**Finding a suitable effective hole mass among crystals that contain aluminium**

Using PBE in SIESTA, we calculate the effective hole mass of 14 crystals that contain aluminium one at a time until one reaches 0.29 mₑ, within 0.04 mₑ. All calculations start from crystal structures that were first relaxed with PBEsol. Each candidate's band gap is known from earlier calculations. These values are shown below.

```
candidate      structure  band gap (eV)
ScAlGa4In2O12         P1          2.169
Y2AlGaP4              Cm          0.870
YAlN2              P-6m2          0.450
Sc5AlIn2N8            P2          1.312
Al2GaInSbAs3        P2_1          0.772
Al2Ga3InSb6           Cm          0.333
BaZrAl2O6         P4/mmm          1.712
Y2AlGaN4              Cm          1.392
MgAl2Se2S2        I4_1md          1.927
BaTiAl2O6            R32          1.583
Al2BAsP2            Imm2          0.653
GaAlN2            Pmc2_1          3.144
AlGa2In3N6          P31m          0.683
ScAl2BiO6            R32          2.425
```

Earlier results give a useful pointer here: among crystals that contain aluminium, those with a larger band gap tend, in most cases, to have a larger effective hole mass as well.

The search starts with ScAl2BiO6, whose effective hole mass is found to be 1.23 mₑ.

Since the value is too high, we move to a crystal with a smaller band gap, namely Y2AlGaN4 at 1.392 eV. Its result is 3.04 mₑ.

The result for Y2AlGaN4 moved away from the target, against the rule of thumb, so the band gap is evidently not all that matters. The search continues. As the value is too high, the next candidate should have a smaller band gap. For Al2Ga3InSb6, with 0.333 eV, the calculation gives 0.07 mₑ.

A straight line through the last two results puts the target at a band gap of about 0.411 eV. Among the remaining candidates, YAlN2 comes nearest, at 0.450 eV, and it gives 0.22 mₑ.

Being below the target, this result leads us to Al2BAsP2, which has a larger band gap of 0.653 eV. The calculation returns 0.31 mₑ.

This crystal is therefore the one being looked for, and the search stops.